### Which of the crystals of space group Pmma has the wanted band gap

Target band gap: 1.41 eV, within 0.05 eV. Candidates: 8 crystals of space group Pmma. Calculated one by one, HSE06@PBE, GPAW 26.7.0. Crystal structures: relaxed with rev-vdW-DF2 first. The values here were calculated on those.

Candidates and their mean atomic mass, known in advance:

| candidate | mean atomic mass (u) |
|---|---|
| InAlN2 | 42.5 |
| WMoTe4 | 131.7 |
| InBN2 | 38.4 |
| WMoSe4 | 99.3 |
| AlBN2 | 16.5 |
| WMoS4 | 68.0 |
| WBr2O2 | 75.1 |
| GaAlN2 | 31.2 |

We pick using a trend seen before in crystals of space group Pmma. Those with a higher mean atomic mass mostly have a smaller band gap. The trend is not assumed beyond crystals of space group Pmma.

Began with WMoSe4, which gives 1.34 eV.

Under target, so lower mean atomic mass next. Candidate WMoS4, mean atomic mass 68.0 u. Result: 1.40 eV.

The crystal we looked for is found. The search ends.